Screening crystals of three elements for a crystal with a given volume per atom

Which of 10 crystals of three elements has a volume per atom of 13.77 Å³, within 0.50 Å³? We answer this by calculating candidates one by one with PET-OMat-S in UPET.

We already know the mean atomic mass of every candidate, as the table below shows.

| candidate | structure | mean atomic mass (u) |
|---|---|---|
| Mn3Co2Ni | P4/mmm | 56.90 |
| Au3BiTe4 | C2/m | 163.79 |
| LiMgSb | P6_3mc | 51.00 |
| K2Mn2O3 | P2_1/c | 33.72 |
| Al3Ga5As8 | Cm | 64.31 |
| HfSiSe | P4/nmm | 95.18 |
| Al2NiO4 | spinel | 25.24 |
| Mn2ZnO4 | Imma | 34.18 |
| Mn2ZnAu | P4/mmm | 93.06 |
| AlIn2N3 | Cc | 49.77 |

Since earlier results for crystals of three elements show that a higher mean atomic mass mostly goes with a larger volume per atom, this trend serves as a guide in the search. A first calculation for Mn2ZnO4 yields a volume per atom of 11.35 Å³. The value lies below the target, so the next candidate should have a higher mean atomic mass. We choose AlIn2N3 (49.77 u) and obtain 14.01 Å³. This is the crystal we wanted, and the search ended after two runs.